There are 12 crystals that contain indium to choose from. The target is a volume per atom of 13.595 Å³, with a tolerance of 0.500 Å³. The candidates are calculated one after another with PBE in SIESTA 5.4.2.

The table below shows the known mean atomic mass of each candidate.

| candidate | structure | mean atomic mass (u) |
|---|---|---|
| YScIn2N4 | Pmmm | 52 |
| InNi6As | P4/mmm | 68 |
| LiInO | C2/m | 46 |
| AlIn2N3 | P-3m1 | 50 |
| In3Ge2 | C2/m | 98 |
| AlIn2N3 | Imm2 | 50 |
| ScGaInN3 | Cm | 45 |
| Ga2InB3N6 | P3m1 | 31 |
| Al4In4Sb3AsP4 | Cm | 71 |
| ScAlInN3 | P2_1 | 38 |
| Sr2InSbN4 | C2/m | 58 |
| AlIn2N3 | Cmc2_1 | 50 |

Earlier results for crystals that contain indium show a trend. Those with a higher mean atomic mass mostly have a larger volume per atom. We use this to guide the choice.

The first candidate is Sr2InSbN4. Its volume per atom comes out as 15.225 Å³. The value lies above the target. A crystal with a lower mean atomic mass is therefore next. This is YScIn2N4, at 52 u. The result is 13.350 Å³. The target of 13.595 Å³ is met within the tolerance. The search over crystals took two runs.